The minimum direct gap of CO2 (P4_2/mnm) is to reach 7.66 eV within 0.01 eV. The pressure needed is found by calculations with r2SCAN in VASP 6.6.1. Structures were relaxed beforehand with HSE06+D3. Calculations can be run at 0, 0.5, 1, 1.5 and 2 GPa and at no other settings.

The first run, at 0 GPa, gives 7.59 eV. With the value from the extreme setting too low, the search moves inward to 0.5 GPa, which gives 7.66 eV. That matches 7.66 eV within tolerance, and the search stops here, after two runs.